We want to know at which biaxial strain in the (0001) plane the mean nearest-neighbour distance of GaIn5Te2Se4 (P3m1) reaches 2.7080 Å, within 0.0020 Å. We answer this with PBE+D3(BJ) calculations in VASP. Runs are available at 0, +1.2, +2.4 and +3.6 % and at no other settings.

At 0 %, the starting point, the calculation yields 2.6968 Å. The value obtained so far is too low. Since stretching a crystal usually moves its atoms apart, the next run uses +1.2 %, which gives 2.7067 Å. The result is close enough to the target of 2.7080 Å, and no further runs are needed.